Among 9 films that contain sulfur, a crystal with an electron affinity of 4.093 eV within 0.060 eV is sought. The candidates are calculated one after another with WC in GPAW. The calculations were carried out on structures that had already been relaxed with PBE.

The following table lists the candidates together with their band gap, taken from earlier calculations.

```
candidate         crystal structure                   film  band gap (eV)
ZnS(10-10)                 wurtzite                 16.7 Å           2.04
In2CS(11-20)                    R3m                  5.8 Å           0.36
Pb2SeS(110)                  P4/mmm                 12.2 Å           1.04
Pb2TeS(11-20)                  R-3m                  8.9 Å           1.17
SnS2(110)                     Fd-3m                  7.9 Å           0.91
Zn2SeS(11-20)                   R3m                  7.9 Å           2.08
CaSO4(110)                    F-43m                  9.1 Å           4.20
Cd2HgSeS2(11-20)               P3m1                  8.6 Å           1.16
Ti3S2O4(001)                      –  7 Å, S at the surface           0.98
```

Earlier results for films that contain sulfur show that those with a larger band gap mostly have a smaller electron affinity. This trend was used to guide the choice of candidates. Calculation of Cd2HgSeS2(11-20) as the first candidate yields 4.641 eV. The result lies above the target. Accordingly, ZnS(10-10), whose band gap of 2.04 eV is larger, is calculated next and gives 4.053 eV. This crystal meets the target within the tolerance and is thus the one being looked for.